ScInN2 (P3m1): solving for the share of In replaced by Ga at a wanted lattice parameter a

Target: lattice parameter a of ScInN2 (P3m1) equal to 3.593 Å within 0.010 Å, varying share of In replaced by Ga. Method PBEsol, code unnamed. Only 0, 33.3, 66.7 and 100 % can be run, and nothing in between.

Starting at 100 % gives 3.328 Å. Too low at the extreme setting means the remaining settings are all on one side. The next run uses 33.3 % and returns 3.504 Å. Right direction, too short. Going further, to 0 %, gives 3.597 Å. This meets the target within the tolerance. Total: three runs. Interpolated between the runs, 3.593 Å exactly corresponds to about 1.4 %.